**Finding the share of O replaced by N that gives SiGeO4 (P-42_1m) the right gap between filled and empty levels**

At what share of O replaced by N does SiGeO4 (P-42_1m) arrive at a gap between filled and empty levels of 0.42 eV, give or take 0.03 eV? The search below answers this with PBEsol calculations in VASP. Because runs can only be performed at 0, 3.12, 6.25 and 12.5 %, the question comes down to choosing among these settings.

The search begins at 3.12 %, where the result is 0.47 eV. This result is above the target, and one run alone cannot show which way the setting should move, so the next run is made at 6.25 %, giving 0.33 eV. No available setting delivers the target of 0.42 eV within the tolerance. It lies between the results of the neighbouring settings 3.12 % and 6.25 %, of which 3.12 % is closer at 0.47 eV. Drawing a straight line between those two results suggests the target would be met at around 4.2 %.